### Finding a crystal with a chosen effective electron mass among crystals that contain bismuth

The question: which of 11 crystals that contain bismuth has an effective electron mass of 0.445 mₑ, within 0.040 mₑ? The effective electron mass is calculated with PBEsol in GPAW, one candidate at a time. Earlier calculations give the band gap of each candidate. The table lists these values.

| candidate | structure | band gap (eV) |
|---|---|---|
| ScBiO3 | R3c | 3.06 |
| VCdBiO6 | P-1 | 0.85 |
| Cs3Bi | Fm-3m | 0.41 |
| CuBiC2O6 | R-3 | 1.07 |
| Au2BiS3 | P2_1/c | 0.64 |
| YIn2BiO6 | P-3m1 | 1.25 |
| K4CdBi2 | R-3m | 0.43 |
| NbZn2BiN4 | Pm | 0.80 |
| RbBiSe2 | R-3m | 1.02 |
| Pb7Bi4Se13 | C2/m | 0.38 |
| InBiF4 | Cmmm | 1.29 |

For crystals that contain bismuth, band gap and effective electron mass tend to rise together. A larger band gap mostly means a larger effective electron mass. This trend steers the search.

Starting with Cs3Bi, we obtain 0.123 mₑ. The result is too low. RbBiSe2 has a larger band gap, namely 1.02 eV. It comes out at 0.168 mₑ. We are below the target. We pick a crystal with a larger band gap. That is InBiF4, with 1.29 eV, and it gives 0.662 mₑ. Linear estimate from the last two results: band gap about 1.17 eV. Closest remaining candidate YIn2BiO6 (1.25 eV) gives 0.455 mₑ. That crystal meets the target of 0.445 mₑ. The search ends after four runs.